At what pressure is the volume per atom of MgCu2SiO4 (P-3m1) equal to 10.74 Å³, within 0.03 Å³? Rigid-ion Morse calculations in LAMMPS 22 Jul 2025 give the answer. Runs are possible only at the following settings: 0, 2, 4 and 6 GPa.

The search starts at 0 GPa, with a result of 10.98 Å³. So far the result is too high. Because pressure lowers the volume per atom, the search moves to 4 GPa, which gives 10.68 Å³.

The results at 0 GPa and 4 GPa bracket the target. At 2 GPa, between the two, the result is 10.82 Å³. Neither neighbour is within the tolerance: 2 GPa and 4 GPa bracket 10.74 Å³ but both miss. Closest: 4 GPa, at 10.68 Å³. A straight line between the two gives roughly 3.1 GPa.